For Ga3InSe4 (P3m1), we look for the strain along [11-20] under uniaxial stress that gives a uniaxial stress of −1.28 GPa, accepting a deviation of 0.10 GPa. The runs are done with UPET 0.3.1 at the PET-OMat-S+D3(BJ) level. No settings other than -1.5, -0.75, +0.75 and +1.5 % can be used for a run.

We start at +0.75 % and obtain 0.51 GPa.

Known from physics: more stretching needs more tensile stress. With the current value too high, the search moves to −0.75 % and obtains −0.61 GPa.

From a linear estimate through the two most recent runs, the target should lie at about −1.65 %. The next run is at −1.5 %, the nearest available setting, and gives −1.21 GPa.

This lies within the tolerance around the target of −1.28 GPa, so the search ends after three runs.

The following table summarises the runs in the sequence in which they were performed.

```
strain (%)  uniaxial stress (GPa)
0.75                         0.51
−0.75                       −0.61
−1.5                        −1.21
```